Adjusting biaxial strain in the (0001) plane to reach a target density in MgZnSe2 (R3m)

The aim is to find the biaxial strain in the (0001) plane that brings the density of MgZnSe2 (R3m) to 4.34 g/cm³, to within 0.01 g/cm³. Each run is a calculation with LDA in SIESTA. Calculations are available only at -0.75, 0, +0.75 and +1.5 %.

The calculation at -0.75 %, the first in the series, gives 4.41 g/cm³. So far the value is too high. It is known that stretching a crystal usually lowers its density, and this points to 0 % as the next setting. The calculation there gives 4.37 g/cm³.

Drawing a straight line through the last two results puts the target near +0.56 %. The run is made at +0.75 %, the nearest available setting, and gives 4.33 g/cm³. The target is reached within the tolerance, and the search finishes here.

The table below lists all of these runs in the order in which they were made.

<table>
<tr><th>strain (%)</th><th>density (g/cm³)</th></tr>
<tr><td>-0.75</td><td>4.41</td></tr>
<tr><td>0</td><td>4.37</td></tr>
<tr><td>0.75</td><td>4.33</td></tr>
</table>